## CrAgS2 (R3m): finding the right strain along [0001] under uniaxial stress for a target transverse strain

What strain along [0001] under uniaxial stress puts the transverse strain of CrAgS2 (R3m) at 0.674 %? Within 0.070 % is good enough. We try settings one by one with r2SCAN in VASP. Runs are possible at -2, -1, +1 and +2 %. That's the full list.

We start at -1 %. That gives 0.355 %. The last value was too low. We know a crystal that is stretched in one direction usually shrinks across it. That tells us the side to search. -2 % is next, and it gives 0.721 %. Close enough to 0.674 %. We can stop.